# Setting the density of NbAl6W (P4/mmm): a search over pressure

NbAl6W (P4/mmm): the pressure is sought at which the density equals 6.16 g/cm³ within 0.03 g/cm³. Runs use PET-OMat-S in UPET. Runs are available only at 0, 4, 8, 12 and 16 GPa.

The first run, at 4 GPa, gives 6.01 g/cm³. Pressure raises the density. With the value too low, the next run uses 8 GPa and gives 6.17 g/cm³. The target is 6.16 g/cm³, and this result is within tolerance. The search ends after two runs. By interpolation, the value 6.16 g/cm³ is reached at about 7.75 GPa.